The aim is to find, among 11 crystals that contain aluminium, a crystal whose Debye temperature is 347 K to within 10 K. Each candidate is calculated in turn with PBEsol using VASP. The mean atomic mass is already known for every candidate and is listed below.

```
candidate,mean atomic mass (u)
AlAuTe2 (I-42d),119.79
Al5As2P3 (Imm2),37.77
YScAl2N4 (P-42m),30.48
Al4SbAs3 (R3m),56.81
ScAl2GaN4 (Pm),28.08
Al2Ga2Sb3As (P-4m2),79.20
CaAlBiO (P6_3mc),73.01
Sc5AlN6 (P31m),27.98
AlInSbP (R3m),73.63
Al2NiPt (P4/mmm),76.93
Al5Sb2P3 (I-4m2),47.14
```

For crystals that contain aluminium, earlier results show that the Debye temperature is mostly lower where the mean atomic mass is higher, so the search follows that trend. Starting with Al5As2P3, the calculation gives 458 K. The result is too high, so a crystal whose mean atomic mass is higher comes next. That is Al5Sb2P3 (47.14 u), which gives 386 K. A linear estimate from the last two results points to a mean atomic mass of roughly 52.22 u. The nearest remaining crystal is Al4SbAs3 (56.81 u), and its result is 348 K. This crystal fits the requirement, so no further candidates need to be checked.